### Target defect formation energy: a search over point defects in crystals that contain nitrogen

Which of 14 point defects in crystals that contain nitrogen has a defect formation energy of 1.6 eV, within 0.4 eV? We compute the defect formation energy one candidate at a time with PBEsol in VASP 6.6.1.

Earlier calculations give the outward shift of the neighbours of each candidate:

\begin{tabular}{lrrr}
\hline
candidate & crystal structure & defect & mean outward shift of neighbours (Å) \\
\hline
AlN & zinc blende & Al vacancy, cell of 31 atoms & 0.2 \\
Sn3N4 & Fd-3m & Sn vacancy (6-fold site), cell of 27 atoms & 0.2 \\
Ga3InN4 & P3m1 & Ga vacancy (site 3 of 3), cell of 31 atoms & 0.2 \\
ScAlGa2N4 & P-42m & Al-on-Ga antisite, cell of 32 atoms & -0.1 \\
HfSi2Ge2SnN8 & P1 & Si vacancy (site 2 of 2), cell of 27 atoms & 0.3 \\
Zr2HfTiN4 & Pmm2 & N vacancy (site 2 of 4), cell of 31 atoms & 0.1 \\
Si3Ge3N8 & R3 & Ge-on-Si antisite, cell of 28 atoms & 0.1 \\
GaAlN2 & C222 & Ga-on-Al antisite, −1.5\% biaxial strain in the (110) plane, cell of 32 atoms & 0.0 \\
ZnCdC4S4N4 & I-4 & N-on-S antisite, cell of 28 atoms & 0.0 \\
Al2Ga2InN5 & R3m & N vacancy (site 3 of 5), cell of 29 atoms & 0.0 \\
Zr3HfN4 & C2/m & N vacancy (next to 1 Hf and 5 Zr), cell of 31 atoms & 0.1 \\
Al2PN & R3m & N vacancy, cell of 27 atoms & 0.0 \\
Si2GeSn3N8 & Pm & Si-on-Sn antisite (site 2 of 3), cell of 28 atoms & -0.2 \\
Zr3Hf3CN5 & P2/m & Hf-on-Zr antisite (next to 6 N), cell of 24 atoms & 0.0 \\
\hline
\end{tabular}

For point defects in crystals that contain nitrogen, earlier results mostly pair a larger outward shift of the neighbours with a higher defect formation energy, and this guides the search.

Starting with the Ge-on-Si antisite in Si3Ge3N8, the defect formation energy comes out as 2.3 eV. Too high. Next is the Ga-on-Al antisite in GaAlN2, with the smaller outward shift of the neighbours of 0.0 Å, giving 1.8 eV. The result is within tolerance, so this is the crystal sought, and the search ends after two runs.